At which uniaxial strain along z does the shortest interatomic distance of SiC (zinc blende) attain 1.872 Å, within a tolerance of 0.001 Å? This question is addressed by LDA calculations in the unnamed plane-wave code. The available runs are restricted to settings of -3, -2, -1.5, -1, -0.5, 0, +0.5, +1.5, +2, +2.5 and +3 %.

An initial calculation at 0 % yields 1.874 Å. The value obtained so far is too high. Since stretching a crystal usually moves its atoms apart, the next run used −2 %, which gave 1.862 Å.

A straight line through the last two runs reaches the target at approximately −0.33 %. The nearest available setting, −0.5 %, gives 1.871 Å. The value thus meets the target of 1.872 Å within the stated tolerance, and the search ends here after three runs.

The table below lists each of the runs discussed, in the order of execution.

```
strain (%),shortest distance (Å)
0,1.874
-2,1.862
-0.5,1.871
```